Screening sheets that contain sulfur for a target electron affinity

Which of 13 sheets that contain sulfur has an electron affinity within 0.1 eV of 4.6 eV? Candidates are calculated one by one with PBE in CP2K 2026.2. The calculations use geometries relaxed earlier with PBE+D3(BJ).

For each candidate, the band gap from earlier calculations is given below.

| candidate | form | band gap (eV) |
|---|---|---|
| ZrHf2SeS5 | single layer | 0.972 |
| W2Se3S | 2 layers | 1.333 |
| HfPt2S6 | single layer | 1.338 |
| PtS2 | parallel, S over S | 1.361 |
| Hf4PtSe2S8 | single layer | 0.914 |
| Hf3TiS8 | 3 layers | 0.642 |
| PtSnS4 | 3 layers | 0.970 |
| Re3S4Cl | single layer | 1.566 |
| HfSn2S6 | 2 layers | 0.948 |
| WS2 | turned 180°, S over a hollow | 1.466 |
| MoS2 | 2 layers | 1.216 |
| ZrHfS4 | single layer | 1.135 |
| ZrHf3Se4S4 | 2 layers | 0.567 |

The candidates are sheets that contain sulfur. For such sheets that contain sulfur, earlier results link a larger band gap with a smaller electron affinity in most cases. The choice relies on this link. Starting with ZrHf2SeS5, the result is 5.3 eV. Above target. Next is HfPt2S6, chosen for its larger band gap (1.338 eV), with the result 4.8 eV. Fitting a straight line to the last two points gives a target band gap near 1.484 eV. WS2, with 1.466 eV, is the nearest candidate left and gives 3.7 eV. On a linear estimate, the target corresponds to a band gap of about 1.361 eV. Among the candidates not yet tried, PtS2 is closest with 1.361 eV. Its result is 4.6 eV. This crystal is the one that was looked for, and the search ends here.